I looked for the biaxial strain in the (001) plane at which Mo2N (I4_1/amd) has an in-plane stress of 5.982 GPa, allowing 1.000 GPa either way, and used PBEsol in VASP for every run. Runs can be done at -2.4, -1.2, +1.2 and +2.4 % and at no other setting.

The first run, at −2.4 %, gave −16.163 GPa.

The current value is too low. More stretching needs more tensile stress, so I chose +1.2 % as the next setting. It gave 6.202 GPa.

Since this lies within the tolerance, no further runs were needed. The search took two runs in total.

Exactly 5.982 GPa would be reached at about +1.16 %, by interpolation between the runs.